Calculations with GFN1-xTB in tblite tell us at which biaxial strain in the (10-10) plane the mean nearest-neighbour distance of AlGa3SbP3 (P3m1) equals 2.4415 Å within 0.0030 Å. Only the settings -3, -1.5, 0, +1.5 and +3 % are available for a run, and the search stays within them.

The first run, at 0 %, gives 2.4334 Å. The current result is too low. Since stretching a crystal usually moves its atoms apart, the next run moves to +1.5 %, which gives 2.4407 Å. That is close enough to the target of 2.4415 Å, and the search ends here.